Locating the uniaxial strain along z at which KMgF3 (cubic perovskite) attains a prescribed band gap

This section follows a search for the uniaxial strain along z that gives KMgF3 (cubic perovskite) a band gap of 7.24 eV, within 0.01 eV, the band gap being calculated with PBEsol in the unnamed code. The search is confined to the settings -3, -1.8, -1.2, -0.6 and 0 %, since these are the only ones at which a run can be made.

We begin at −3 %, where the calculation gives 7.33 eV. The search began at an end of the available settings, where the result proved too high. With every remaining option on the opposite side, the natural next step was −1.2 %, and it produced 7.20 eV. Drawing a straight line through the last two points, one expects the target near −1.75 %. The run at −1.8 %, the nearest setting to this, yields 7.24 eV. This lies within the tolerance, and the search ends here.